The question was at which biaxial strain in the (001) plane the mean nearest-neighbour distance of Ta (bcc) comes to 2.8455 Å, within 0.0007 Å. I answered it by calculations with PBEsol in GPAW 26.7.0. Runs are possible only at the following settings: 0, +0.5, +1 and +1.5 %.

I began at 0 %, which gave 2.8443 Å. It is known that stretching a crystal usually moves its atoms apart. As the value was too low, the next run used +1 %, and the result was 2.8518 Å. With the target between the values at 0 % and +1 %, I chose +0.5 % in between. It gave 2.8477 Å. Neither 0 % nor +0.5 % gives a result within the tolerance, although these two settings are neighbours and their results lie on either side of 2.8455 Å. Of the two, 0 % comes closest with 2.8443 Å. Interpolating linearly between them would put 2.8455 Å at about +0.18 %.